Calculations with LDA (VWN) in FLEUR were performed for one candidate at a time, in order to identify among 10 crystals of space group Cmmm one whose maximum atomic spin moment is 2.560 μB, within 0.090 μB. Prior to these calculations, the structures were relaxed with PBE.

For each candidate, the density of states near the Fermi level is known from previous calculations and is shown in the table below.

| candidate | DOS within 0.2 eV of the Fermi level (states/eV per atom) |
|---|---|
| CoCu2Ag | 0.9 |
| Mn2AlB2 | 0.7 |
| TaRuO4 | 0.7 |
| Fe5Pt | 0.7 |
| CoNiCu2 | 1.3 |
| FeRu | 1.4 |
| Fe4Co3Ni | 1.1 |
| GaFe2B2 | 0.5 |
| CoCu2Pt | 1.2 |
| NbVO4 | 0.6 |

Among crystals of space group Cmmm, a higher density of states near the Fermi level has been found in earlier results to go mostly with a larger maximum atomic spin moment, and the choice of candidates was guided accordingly. The search was begun with Mn2AlB2, for which 0.175 μB was obtained. A crystal with a higher density of states near the Fermi level was needed after this low value, and FeRu, at 1.4 states/eV per atom, was calculated, giving 2.568 μB. This crystal was therefore identified as the one sought, after two runs.